# Candidates from crystals that contain lithium for a required isotopically pure lattice thermal conductivity at 300 K

Search over 10 crystals that contain lithium for an isotopically pure lattice thermal conductivity at 300 K of 5.67 W/(m K), to within 0.20 W/(m K). Calculations: PET-OMat-S in UPET, one crystal at a time. Earlier calculations already give the Debye temperature of every candidate. Listed below.

| candidate | elastic Debye temperature (K) |
|---|---|
| LiTaO3 (R3c) | 511.4 |
| RbLiSe (P4/nmm) | 215.0 |
| Li8Se3S (Pm-3m) | 395.6 |
| Li8SeS3 (Pm-3m) | 503.8 |
| NaLi2P (Heusler) | 503.8 |
| BaCaLi2Sb2 (P-3m1) | 265.2 |
| NaLi2LaBi2 (P-3m1) | 223.6 |
| LiSnBO4 (I-4) | 464.9 |
| NaLi7Se4 (P-43m) | 341.4 |
| LiBeP (P4/nmm) | 667.4 |

Guide for the search: among crystals that contain lithium, the Debye temperature and the isotopically pure lattice thermal conductivity at 300 K have mostly risen together in earlier results, a higher Debye temperature going with a higher isotopically pure lattice thermal conductivity at 300 K. For NaLi2P, taken first, the calculated isotopically pure lattice thermal conductivity at 300 K is 2.19 W/(m K). The value is too low, so the next pick has a higher Debye temperature. LiBeP, with 667.4 K, gives 8.48 W/(m K). The value is too high, so the next pick has a lower Debye temperature. LiTaO3, with 511.4 K, gives 5.78 W/(m K). Match found: this is the crystal that was looked for. Search closed.